Screening of crystals of the NiAs type for Fermi velocity

Calculations with WC in FLEUR, made for one candidate at a time, are used to identify which of 9 crystals of the NiAs type has a Fermi velocity of 3.263 ×10⁵ m/s, within 0.200 ×10⁵ m/s. For the relaxation of the structures, which was done first, PBE was used. Known values of the mean atomic mass for all candidates appear in the table below.

| candidate | mean atomic mass (u) |
|---|---|
| CrSb | 86.9 |
| GaAs | 72.3 |
| PdBi | 157.7 |
| WC | 97.9 |
| PtSn | 156.9 |
| MnS | 43.5 |
| NbN | 53.5 |
| FeGe | 64.2 |
| GaBi | 139.4 |

Among crystals of the NiAs type, a higher mean atomic mass has mostly gone with a higher Fermi velocity in earlier results. The choice of candidate follows this.

The search starts with PdBi, whose Fermi velocity is found to be 8.469 ×10⁵ m/s. Too high a result leads to GaAs, a candidate with a lower mean atomic mass (72.3 u). The calculation gives 8.575 ×10⁵ m/s. For GaAs, the result departs from the target instead of approaching it, so the mean atomic mass alone does not decide the outcome. The search goes on. Because the last result is too high, NbN is chosen next for its lower mean atomic mass, 53.5 u. It yields 4.545 ×10⁵ m/s. The last two results, on a straight line, point to a mean atomic mass near 47.5 u. Among the candidates not yet calculated, MnS (43.5 u) lies nearest and gives 3.378 ×10⁵ m/s. This crystal is therefore the one sought, and the search ends.